Which of these 10 crystals that contain antimony has a volume per atom of 19.58 Å³, give or take 0.80 Å³? One candidate at a time, PBE calculations in VASP 6.6.1 answer that.

Below is the mean atomic mass of each candidate, which is known in advance.

<table>
<tr><th>candidate</th><th>mean atomic mass (u)</th></tr>
<tr><td>CoNiSb2 (P4mm)</td><td>90.29</td></tr>
<tr><td>Rb3Sb (Fm-3m)</td><td>94.54</td></tr>
<tr><td>In6SbAsP2N2 (P3m1)</td><td>81.30</td></tr>
<tr><td>WMoSb2 (P-6m2)</td><td>130.83</td></tr>
<tr><td>Al2AgSn2Sb (P-6m2)</td><td>86.84</td></tr>
<tr><td>Na2NbSbO6 (P4/mmm)</td><td>35.66</td></tr>
<tr><td>CuSbS2 (R-3m)</td><td>62.36</td></tr>
<tr><td>PrCrSb3 (Pbcm)</td><td>111.64</td></tr>
<tr><td>AgSn2Bi2Sb (P-6m2)</td><td>147.50</td></tr>
<tr><td>InSb (wurtzite)</td><td>118.29</td></tr>
</table>

Going by earlier results for crystals that contain antimony, those with a higher mean atomic mass mostly have a larger volume per atom. This guides which one to try.

First up is Rb3Sb, which gives 45.11 Å³.

With the last result too high, CuSbS2 follows (mean atomic mass 62.36 u, which is lower), and it gives 19.12 Å³.

This crystal matches 19.58 Å³ within tolerance, which ends the search.